The question: at which biaxial strain in the (0001) plane does the maximum zone-centre phonon frequency without LO shift of Sb2Te2Se (R-3m) reach 186.5 cm⁻¹, within 0.4 cm⁻¹? We answer it with LDA calculations in SIESTA 5.4.2. Runs are possible only at -0.75, 0, +0.75 and +1.5 %.

We start at 0 %. The result is 183.9 cm⁻¹. That is below the target. A single run cannot tell the direction, so we also try +0.75 %. It gives 181.2 cm⁻¹. A straight line through the last two runs reaches the target at about −0.72 %. The nearest available setting is −0.75 %. It gives 186.6 cm⁻¹. The result lies within the tolerance, so the search is over.